## Screening of films that contain arsenic for a chosen ionisation energy

Among 14 films that contain arsenic, one with an ionisation energy of 5.06 eV is sought. The tolerance is 0.04 eV. Calculations use PBE in GPAW and cover one candidate per run.

Input data: the band gap of each candidate, from earlier calculations.

| candidate | crystal structure | film | band gap (eV) |
|---|---|---|---|
| MgSnAs2(110) | I-42d | 4.3 Å | 1.3 |
| In3AsP2(010) | Imm2 | 12.8 Å | 0.7 |
| AlGa2As3(100) | I-4m2 | 6.1 Å | 0.4 |
| AlGaIn2As4(010) | Cm | 8.4 Å | 1.1 |
| AlGa2SbAs2(010) | Cm | 6.3 Å | 0.2 |
| Al2GaAsP2(010) | Imm2 | 5.9 Å | 0.3 |
| Al2Ga3As5(11-20) | R3m | 6.1 Å | 0.4 |
| B3AsN2(100) | Imm2 | 7.1 Å | 1.4 |
| AlAs(11-20) | wurtzite | 8.1 Å | 1.7 |
| GaIn2Sb2As(100) | Imm2 | 8.9 Å | 0.8 |
| NaAlAsI(110) | Fmmm | 14.7 Å | 0.6 |
| AlGaInAs3(010) | Imm2 | 8.3 Å | 1.1 |
| Al2Ga3AsP4(100) | Imm2 | 3.9 Å | 2.1 |
| Mg2As2O7(110) | C2/m | 15.5 Å | 3.1 |

For films that contain arsenic, earlier results link the band gap to the ionisation energy. A larger band gap mostly means a higher ionisation energy. Candidates are chosen accordingly. The first calculation is for B3AsN2(100). The result is 5.64 eV. Too high. The next pick is GaIn2Sb2As(100), whose band gap is smaller, at 0.8 eV. It gives 4.62 eV. The value lies below the target. So the next candidate should have a larger band gap. MgSnAs2(110) is chosen, at 1.3 eV. Its result is 5.41 eV. The last result is too high. A crystal with a smaller band gap is next. This is AlGaIn2As4(010), with a band gap of 1.1 eV. It gives 5.05 eV. The condition is fulfilled by this crystal. No further candidates are examined.